This search goes through 12 crystals of three elements one at a time, calculating the minimum optical phonon frequency with r2SCAN in VASP 6.6.1, until one reaches 65.61 cm⁻¹ within 8.00 cm⁻¹.

The table below gives the mean nearest-neighbour distance of every candidate, taken from earlier calculations.

| candidate | mean nearest-neighbour distance (Å) |
|---|---|
| In4AsP3 (P-4m2) | 2.57 |
| HgCdTe2 (P-4m2) | 2.84 |
| HgCdSe2 (Cm) | 2.66 |
| YSc5N6 (P4/mmm) | 2.23 |
| TaAlO4 (Cmmm) | 1.94 |
| InB3N4 (P-43m) | 1.71 |
| AlGaBi2 (P-4m2) | 2.75 |
| Cd2HgS3 (I-4m2) | 2.55 |
| YSc2N3 (Immm) | 2.27 |
| CdSiP2 (I-42d) | 2.33 |
| MgTiO3 (R-3) | 1.91 |
| ZrHfO4 (R-3m) | 2.18 |

As a guide: in earlier results for crystals of three elements, a larger mean nearest-neighbour distance usually came with a lower minimum optical phonon frequency.

We begin with ZrHfO4. Its minimum optical phonon frequency is calculated as 106.93 cm⁻¹. That is too high, so a crystal with a larger mean nearest-neighbour distance is next: YSc2N3, whose mean nearest-neighbour distance is 2.27 Å. It gives 161.51 cm⁻¹. Against expectation, YSc2N3 lands further from the target. Mean nearest-neighbour distance is evidently not the only factor, and the search continues. Since that is too high, HgCdSe2 is run next for its larger mean nearest-neighbour distance (2.66 Å). It gives 19.00 cm⁻¹. A straight line through the last two results puts the target at a mean nearest-neighbour distance of about 2.53 Å. Of those left, Cd2HgS3 (2.55 Å) is nearest, and it gives 29.41 cm⁻¹. The value falls short, so we pick CdSiP2, with a smaller mean nearest-neighbour distance of 2.33 Å. Result: 69.68 cm⁻¹. That matches the target of 65.61 cm⁻¹. Search closed after five runs.